For GeSiC2 (P3m1), the question is which pressure yields a density of 4.745 g/cm³, within 0.008 g/cm³. The answer is sought through MS0 calculations performed with VASP. Only the settings 0, 2, 4 and 8 GPa are accessible to the calculations.

A first calculation is made at 0 GPa, with the result 4.684 g/cm³. At this stage the result is too low. It is known that pressure raises the density. The search therefore moves to 4 GPa, where the value is 4.766 g/cm³.

Since the target falls between the values at 0 GPa and 4 GPa, the next run is made at 2 GPa, between them, and yields 4.726 g/cm³. No available setting meets the tolerance. The target of 4.745 g/cm³ lies between the results for 2 GPa and 4 GPa, which are neighbouring settings, yet neither result is close enough. The nearest is 2 GPa, with 4.726 g/cm³. Linear interpolation between the two results reaches the target at about 3.0 GPa.

The complete record of runs, in the order in which they were made, is as follows.

```
pressure (GPa),density (g/cm³)
0,4.684
4,4.766
2,4.726
```